### A crystal with the wanted effective hole mass among crystals that contain caesium

We looked for a crystal with an effective hole mass of 0.89 mₑ, give or take 0.06 mₑ, among 9 crystals that contain caesium. Candidates were calculated one by one with PBEsol in GPAW.

Here is the band gap for each candidate, taken from earlier calculations.

```
candidate                   band gap (eV)
CsRbSnIBr5 (Imm2)                   0.773
CsGeBr3 (R3m)                       0.415
CsGeI2F (Pm)                        0.895
Cs2LiBiBr6 (P4/mmm)                 0.641
CsHgAs3O6 (R3)                      1.604
CsNaPb2Cl6 (P4/mmm)                 1.779
CsGeBr3 (cubic perovskite)          0.308
CsGeCl3 (cubic perovskite)          0.536
Cs2NaBiF6 (Fm-3m)                   4.905
```

Among crystals that contain caesium, a larger band gap has mostly gone with a larger effective hole mass in earlier results, and the search uses that as a guide. The first candidate is CsGeI2F, with an effective hole mass of 0.22 mₑ. Since that is too low, we pick CsHgAs3O6, whose band gap is larger at 1.604 eV. Its result is 0.93 mₑ. This is the crystal the search was after, found after two runs.